This section describes a search among 15 crystals of space group Cm for a density of 4.45 g/cm³, within a tolerance of 0.20 g/cm³. Each candidate was calculated in turn with PBE as implemented in VASP 6.6.1. Before the search, the mean atomic mass of each candidate was already available. It is listed below.

```
candidate    mean atomic mass (u)
LiSi2C2                      17.4
Ga3InP4                      56.0
Ga5As2P3                     59.1
BiAsSe                      121.0
NaH                          12.0
CaF                          29.5
Ta3NbAl16                    53.4
ZrH5                         16.0
DyMgF                        68.6
Zn2Be3Se5                    55.3
Al4As3                       47.5
MgBeTe3                      83.2
GdO                          86.6
AlGa2InB4P8                  35.8
Na3TeH                       39.5
```

For crystals of space group Cm, earlier results indicate that the density is mostly higher where the mean atomic mass is higher. The choice of candidates follows this trend.

1. For the first candidate, BiAsSe, the calculation yields a density of 6.55 g/cm³.
2. This is above the target, so we turned to GdO, whose mean atomic mass of 86.6 u is lower. Its result is 7.31 g/cm³.
3. With GdO, the result went the wrong way, which means the mean atomic mass is not all that counts. We nevertheless continue the search. Since the result is too high, we moved to a lower mean atomic mass and calculated AlGa2InB4P8 (35.8 u), obtaining 3.56 g/cm³.
4. From the last two results, a straight line suggests a mean atomic mass of about 47.9 u. The nearest candidate still available is Al4As3, with 47.5 u, and its result is 3.25 g/cm³.
5. The rule of thumb fails for Al4As3, whose result lies further from the target. The mean atomic mass alone does not determine the outcome, so we proceed with further candidates. Since the result is too low, we moved to a higher mean atomic mass and calculated DyMgF (68.6 u), obtaining 5.44 g/cm³.
6. Fitting a straight line to the last two results gives a mean atomic mass of about 59.1 u for the target. The next candidate is Ga5As2P3 (59.1 u), the nearest one remaining, which gives 4.46 g/cm³.

This crystal satisfies the target of 4.45 g/cm³, which ends the search.